# Locating the pressure at which LaGaO3 (R-3c) reached the desired shortest interatomic distance

For LaGaO3 (R-3c), the aim was to find the pressure at which the shortest interatomic distance came to 1.963 Å, to within 0.002 Å. This was done by calculations with PBEsol, using the unnamed plane-wave code. Calculations could be performed at -2, -1, 0, 0.3, 0.7, 1.5, 3, 5, 7.5 and 10 GPa, and at these settings alone.

The search began at 0 GPa, where the value came out at 1.974 Å. So far the result had been too high. It is known that pressure usually brings the atoms closer together. The search therefore moved to 0.3 GPa, and this gave 1.972 Å. By a linear estimate through the last two points, the target lay at about 1.65 GPa. At 1.5 GPa, the nearest setting that could be used, the result was 1.968 Å. A straight line through the two most recent runs met the target at roughly 3.00 GPa. Since 3 GPa was the nearest available setting, it was taken next. It gave 1.962 Å. It fell within the tolerance, so the search stopped at this point.